Question: which pressure gives TiAl3 (I4/mmm) a volume per atom of 15.75 Å³, within 0.06 Å³? It is answered by runs with r2SCAN in the unnamed code. At settings other than -2, -1, 0, 2.1, 4.5, 5, 7.5 and 15 GPa, no runs are possible.

At 0 GPa, the first run gives 15.65 Å³. Known from physics: pressure lowers the volume per atom. With the current value too low, the search moves to -1 GPa and obtains 15.79 Å³. That result is close enough to the target of 15.75 Å³, and the search stops after two runs. For exactly 15.75 Å³, interpolation between the runs suggests about -0.714 GPa.